The aim is to find the biaxial strain in the (0001) plane at which the density of WTeS (R3m) comes to 9.007 g/cm³, within 0.009 g/cm³. Calculations with rev-vdW-DF2 in VASP are used for this. The available settings are limited to -1.5, -1, -0.5 and 0 %, and no runs can be made at other values.

The search begins at 0 %, with a result of 8.883 g/cm³. The value obtained is too low. Physically, stretching a crystal usually lowers its density. The search accordingly proceeds to -1 %, with a result of 9.006 g/cm³. The result lies within the tolerance of the target value, so the search is complete after two runs.